The aim is to identify which of 10 crystals of two elements has a Debye temperature of 628 K, within 30 K. The Debye temperature is calculated for one candidate at a time with PBE in the unnamed code.

The mean nearest-neighbour distance of each candidate is known from earlier calculations and is listed below.

```
candidate         mean nearest-neighbour distance (Å)
VSi2 (P6_422)                                  2.4895
TiNb (CsCl type)                               2.8293
AlRu (CsCl type)                               2.6013
MoN (NiAs type)                                2.1784
Si3N4 (P6_3/m)                                 1.7450
SiGe3 (Cm)                                     2.4409
GeSe2 (I-42d)                                  2.4015
Nb3Sb (Pm-3n)                                  2.7256
SrSi2 (P4_332)                                 2.6894
BaS (rock salt)                                3.2142
```

Among crystals of two elements, a larger mean nearest-neighbour distance has mostly been found together with a lower Debye temperature in earlier results, and the search is guided accordingly.

1. GeSe2 was calculated first and yielded 165 K.
2. Being below the target, the result points to a smaller mean nearest-neighbour distance. For Si3N4 (mean nearest-neighbour distance 1.7450 Å), the calculation gave 933 K.
3. A straight line through the last two results put the target at a mean nearest-neighbour distance of about 2.0057 Å. Of the remaining candidates, MoN came nearest (2.1784 Å) and gave 560 K.

The search was ended without a match. On the basis of the results so far and the rule that guided the search, the wanted crystal is expected to have a mean nearest-neighbour distance between 1.7450 Å and 2.1784 Å, but none of the untried candidates falls in that range. The closest result was obtained for MoN, at 560 K.